The question is at which strain along [001] under uniaxial stress the mean nearest-neighbour distance of W3MoSe2S6 (Cm) reaches 2.3953 Å, within 0.0006 Å. Calculations with PET-OMAD-S+D3(BJ) in UPET answer it. Runs are available only at -1.6, -0.8, 0, +0.8 and +1.6 %.

At +0.8 %, the first run gives 2.4066 Å. The last result was too high. The next setting was chosen on the side indicated by a known effect. That effect is that stretching a crystal usually moves its atoms apart. With 0 %, the value is 2.4054 Å.

The last change helped, but not enough. The next setting is −0.8 %. There the value is 2.4010 Å. A linear estimate from the last two runs puts the target near −1.84 %. The closest setting is −1.6 %, which gives 2.3954 Å. The search finished after four runs. The last result is within the tolerance.

Each run described above appears in the table below. The order is the order of computation.

| strain (%) | mean nearest-neighbour distance (Å) |
|---|---|
| 0.8 | 2.4066 |
| 0 | 2.4054 |
| −0.8 | 2.4010 |
| −1.6 | 2.3954 |